### Which pressure brings the mean nearest-neighbour distance of LiLaMo2O8 (I-4) to a set value

We look for the pressure that brings the mean nearest-neighbour distance of LiLaMo2O8 (I-4) to 1.9038 Å, allowing a deviation of 0.0010 Å. The runs are PBE calculations carried out in SIESTA. Calculations are available only at 0, 2, 4 and 8 GPa, so the answer has to be chosen from among these settings.

Starting at 8 GPa, the result is 1.8890 Å. As the value we have is too low, we use the fact that pressure usually brings the atoms closer together to decide where to go next. This points to 2 GPa, for which the calculation gives 1.9034 Å. With this result inside the tolerance, the search is finished.